# Adjusting the band gap of WTe2 (P6_3/mmc) by number of layers

We want to find the number of layers at which the band gap of WTe2 (P6_3/mmc) comes to 1.073 eV, to within 0.006 eV, and use LDA calculations in GPAW 26.7.0 for this purpose. Before these calculations, the structures were relaxed with a different method, r2SCAN+rVV10. It is worth keeping in mind that the runs are limited to a fixed set of settings, namely 1, 2, 3 and 4 layers.

The first run, at 2 layers, gives 1.022 eV. The result is too low, but from one point we cannot yet see the direction. A second run at 4 layers gives 0.950 eV. That step went in the wrong direction. A run on the other side, at 1 layer, yields 1.069 eV. The result therefore meets the target of 1.073 eV within the tolerance, and we end the search.